Target: minimum direct gap of 3.0 eV for BN (P6_3/mmc), within 0.1 eV. Setting to vary: pressure. Calculations with GFN1-xTB in tblite 0.8.0. Settings are limited to 0, 1.5, 3 and 4.5 GPa. Other values cannot be run.

First run at 0 GPa: 3.3 eV.

Too high at the first run, which sat at the edge of the settings. So we can only go one way. The next run uses 1.5 GPa. Result: 3.0 eV.

Target met. 1.5 GPa gives 3.0 eV. Total: two runs.